A wanted density among crystals that contain zirconium

Task: among 15 crystals that contain zirconium, find one with a density of 4.8 g/cm³, within 0.3 g/cm³. I compute one candidate at a time, using MACE-MPA-0 in MACE 0.3.16.

The table gives the known mean atomic mass of every candidate.

```
candidate            mean atomic mass (u)
ZrMoSi (P-62m)                      71.75
ZrHf2GeO8 (Amm2)                    54.07
ZrTa2Si3 (P-3m1)                    89.56
BaSrZrHfO6 (P4/nmm)                 59.07
Sr2ZrTiO6 (P4/mmm)                  41.03
ZrTa4C5 (Immm)                      87.51
ZrTiGe2O6 (Pmm2)                    38.03
Zr2Hf2TiN5 (R-3m)                   65.73
ZrNi2 (cubic Laves)                 69.54
ZrNbCN (R3m)                        52.54
ZrHfNb2W2 (Pmma)                   137.20
ZrNb2WN4 (P3m1)                     64.61
Li2ZrAlBO6 (R3m)                    21.72
Zr2Al2O7 (C2/m)                     31.67
ZrNbCN (P4mm)                       52.54
```

Earlier results for crystals that contain zirconium show that those with a higher mean atomic mass mostly have a higher density. I use this to choose candidates.

Starting with ZrTa2Si3: 8.5 g/cm³. The result is above the target, so the next pick has a lower mean atomic mass. That is ZrNbCN (R3m), with 52.54 u, and it gives 7.4 g/cm³. That is above the target. Next is Li2ZrAlBO6, with a lower mean atomic mass of 21.72 u. Result: 2.8 g/cm³. The last two results, joined by a straight line, point to a mean atomic mass of about 35.12 u. I pick ZrTiGe2O6, at 38.03 u, and get 4.6 g/cm³. That matches 4.8 g/cm³, so the search ends here.